**Matching a target minimum direct gap within crystals that contain platinum**

Task: among 10 crystals that contain platinum, find one with a minimum direct gap of 4.20 eV, within 0.06 eV. Method: PBE0. Program: VASP. One candidate per run. The structures used here come from a relaxation with PBEsol. That step came first.

The table gives the known mean atomic mass of each candidate.

| candidate | mean atomic mass (u) |
|---|---|
| Cs2PtBr6 (Fm-3m) | 104.5 |
| LuPtSb (half-Heusler) | 163.9 |
| Cs2PtI6 (Fm-3m) | 135.8 |
| Ti4PdPt3Si4 (P-43m) | 83.0 |
| Ti4PdPt3Ge4 (P-43m) | 97.8 |
| Ti4PdPt3Sn4 (P-43m) | 113.2 |
| YPtSb (half-Heusler) | 135.2 |
| Cs2PtCl6 (Fm-3m) | 74.8 |
| ZrPtGe (half-Heusler) | 119.6 |
| ScPtSb (half-Heusler) | 120.6 |

Guide for the search: in earlier results for crystals that contain platinum, the minimum direct gap is mostly smaller where the mean atomic mass is higher.

First candidate: Cs2PtBr6. Its minimum direct gap comes out at 3.13 eV. The last result is too low, so the search moves to a lower mean atomic mass. Cs2PtCl6 (74.8 u) gives 4.22 eV. It matches 4.20 eV within the tolerance. The search ends with this crystal.